Pressure as a means of setting the lattice parameter a of MgZnSeS (P3m1)

The aim is to find the pressure at which MgZnSeS (P3m1) has a lattice parameter a of 4.00 Å, to within 0.01 Å. Calculations were carried out with r2SCAN in VASP. Runs can be carried out at 0, 1.5, 3 and 6 GPa and at no other settings.

Starting at 3 GPa, the calculation returns 3.94 Å.

The result up to this point is too low. Given that pressure usually shortens the lattice parameters, the setting 0 GPa is taken next, and it gives 4.00 Å. As this lies within the tolerance around the target value, 4.00 Å, the search stops here after two runs.